### Finding the biaxial strain in the (010) plane that gives SiGePb2O8 (Cmm2) the mean nearest-neighbour distance we want

For SiGePb2O8 (Cmm2), we look for the biaxial strain in the (010) plane that brings the mean nearest-neighbour distance to 1.8975 Å, within 0.0006 Å. Each run uses PET-MAD-S 1.6 in UPET 0.3.1. The runs are limited to 0, +0.5, +1 and +1.5 %, and nothing in between.

Our first try is at 0 %, and it comes out at 1.8889 Å. Right now we are too low. Here the physics helps: stretching a crystal usually moves its atoms apart. That points us to +0.5 %, which gives 1.8932 Å. Fitting a straight line to the last two results, we land at roughly +1.00 %. The closest setting is +1 %, and there we get 1.8975 Å. Close enough: the result sits within the tolerance, so the search ends here.